### The ionisation energy of MgO (wurtzite) as a function of thickness of a film with (10-10) faces

We ask at which thickness of a film with (10-10) faces the ionisation energy of MgO (wurtzite) reaches 5.617 eV, within 0.008 eV, and answer with PBEsol calculations in Quantum ESPRESSO. Runs are available at 5.7, 8.6, 11.4 and 14.3 Å and at no other setting.

A first calculation at 14.3 Å gives 5.466 eV. The opening run at the edge of the range returns a value below the target. That leaves settings on one side only, and 8.6 Å comes next, with a result of 5.496 eV.

The last step goes the right way but not far enough, so we continue to 5.7 Å. It gives 5.620 eV. That meets the target of 5.617 eV within the tolerance, and the search stops after three runs.